The question is which pressure gives Zr2HfTiO8 (P-42m) a mean nearest-neighbour distance of 1.9849 Å, with a tolerance of 0.0008 Å. PBEsol calculations in VASP 6.6.1 settle it. The choice is limited to 0, 2.5, 5, 7.5 and 10 GPa, since calculations are possible at these settings and at no others.

A first run at 0 GPa yields 1.9891 Å. It is known that pressure usually brings the atoms closer together. Because the current value is too high, the next run used 5 GPa and obtained 1.9807 Å. Drawing a straight line through the last two results puts the target near 2.5 GPa. The run at 2.5 GPa, the nearest setting, gives 1.9848 Å. Since the result is within the tolerance, the search ends.